**A search over crystals of three elements for a chosen mean nearest-neighbour distance**

Here the question is which crystal among 10 crystals of three elements reaches a mean nearest-neighbour distance of 1.8434 Å, within 0.0200 Å. We calculate the mean nearest-neighbour distance candidate by candidate with PBEsol in VASP.

The mean atomic mass of every candidate is known in advance and is given in the following table.

```
candidate,structure,mean atomic mass (u)
MnCo2Pt5,Cmmm,144
Mg5Cd2Se7,Immm,64
Cs2HgSe2,Pbam,125
Al5CuPt2,Pm,74
CaMn2As2,P-3m1,60
CrW2O9,P4/mmm,47
Ba2IN,R-3m,104
EuAgAs,P6_3/mmc,112
GaPd5As,P4/mmm,97
NaMnAs,P4/nmm,51
```

We can guide the search with a trend seen in earlier results for crystals of three elements: where the mean atomic mass is higher, the mean nearest-neighbour distance is mostly larger as well. The calculation for MnCo2Pt5, our first candidate, yields 2.6748 Å. Too high. A crystal with a lower mean atomic mass should bring us closer, so we try CaMn2As2 with 60 u, which gives 2.4735 Å. Since we are above the target, the next candidate should have a lower mean atomic mass. We choose CrW2O9, whose mean atomic mass is 47 u, and get 1.8573 Å. That makes this crystal the one sought, and no further candidates need to be checked.